### Which of the crystals that contain potassium has the wanted volume per atom

The task is to find, among 9 crystals that contain potassium, one whose volume per atom is 31.34 Å³ within 0.80 Å³. The volume per atom comes from r2SCAN calculations in VASP, run for one candidate at a time. The following list gives the mean atomic mass of each candidate, known in advance.

| candidate | mean atomic mass (u) |
|---|---|
| K2NbBiO6 (Pmm2) | 47.61 |
| KZn4As3 (P4/mmm) | 65.67 |
| K2ZnF4 (I4/mmm) | 31.37 |
| KLiTa2O6 (Cmmm) | 50.39 |
| KN3 (I4/mcm) | 20.28 |
| KInF4 (I-4m2) | 38.32 |
| K2MgC2O6 (R-3m) | 20.23 |
| K3SbBr6 (Fm-3m) | 71.85 |
| KYMgH6 (P3m1) | 17.60 |

For crystals that contain potassium, earlier results link a higher mean atomic mass to a larger volume per atom in most cases. This is used to pick the next candidate.

1. I started with K2NbBiO6 and got a volume per atom of 13.82 Å³.
2. Since the value falls short, a candidate with a higher mean atomic mass comes next. That is KZn4As3 (65.67 u), which gives 21.74 Å³.
3. To bring the value up, the next candidate has a higher mean atomic mass: K3SbBr6 (71.85 u). The result is 40.14 Å³.

No hit this time. The computed values point to a mean atomic mass between 65.67 u and 71.85 u for the crystal we are after, and no remaining candidate sits in that range. K3SbBr6 came closest with 40.14 Å³.